The question is which biaxial strain in the (0001) plane brings the band gap of GaInN2 (R-3m) to 0.627 eV within 0.007 eV. I calculate this with PBEsol in VASP 6.6.1. My calculations cover -3, -2, -1 and 0 % and nothing else.

Starting at 0 %, I get 0.506 eV.
The first run uses the setting at one end of the range and gives a value that is too low. Only settings on one side remain, so -2 % comes next. It gives 0.623 eV.
This is within the tolerance, so I stopped after two runs.